Which biaxial strain in the (010) plane gives PdPtSi2 (P2_1/m) a volume per atom of 15.21 Å³? We accept any result within 0.02 Å³. To find out, we run r2SCAN calculations in VASP. Only the following settings can be chosen for a run: 0, +1.2, +2.4 and +3.6 %.

Let us start with 0 %. The result is 14.96 Å³. The current value is too low. Here the physics helps, since stretching a crystal usually gives it more volume. The next setting is therefore +2.4 %. It gives 15.22 Å³. This result is within the tolerance. No more runs are needed.